**Biaxial strain in the (0001) plane required for a given effective hole mass of RbAu3Se2 (P-3m1)**

This search looks for the biaxial strain in the (0001) plane that gives RbAu3Se2 (P-3m1) an effective hole mass of 0.375 mₑ, allowing 0.005 mₑ. All runs are done in VASP 6.6.1 with PBEsol. Runs are possible only at the following settings: 0, +1.2, +2.4 and +3.6 %.

The first run, at 0 %, gives 0.359 mₑ. The first run used the outermost setting and gave a value that is too low. Only settings on one side remain, so the next run uses +2.4 %. It gives 0.409 mₑ. Fitting a straight line to the last two results puts the target near +0.8 %. The run is made at +1.2 %, the nearest available setting, and gives 0.383 mₑ. Neither 0 % nor +1.2 % reaches the tolerance, although the target of 0.375 mₑ lies between their results and the two settings are neighbours. The search therefore ends without a match. Closest: +1.2 %, with 0.383 mₑ. By linear interpolation, the target would be reached at about +0.8 %.